The target is a refractive index of 1.98, within 0.03. The candidates are 11 crystals of two elements. They are calculated one after the other with PBEsol in Quantum ESPRESSO. We start from earlier calculations of the band gap. The table gives it for every candidate.

```
candidate  structure  band gap (eV)
SnF2        fluorite            3.2
BaCl2           Pnma            4.9
AlF3            R-3c            7.7
RbCl       rock salt            4.9
GaN        NiAs type            1.2
BaBr2           Pnma            4.1
SiO2          P3_221            5.7
BaI2            Pnma            3.1
SiO2              C2            5.8
LiBr       CsCl type            3.1
Sc2O3          P-3m1            3.5
```

The choice is guided by earlier results. For crystals of two elements, a larger band gap mostly means a lower refractive index.

1. GaN is calculated first and gives 2.97.
2. Above target. We move to a larger band gap and calculate BaCl2, at 4.9 eV. This gives 1.84.
3. A straight line through the last two results puts the target at a band gap of about 4.4 eV. Of the remaining candidates, BaBr2 comes nearest, at 4.1 eV. It gives 1.96.

This crystal meets the target. No further candidates are needed.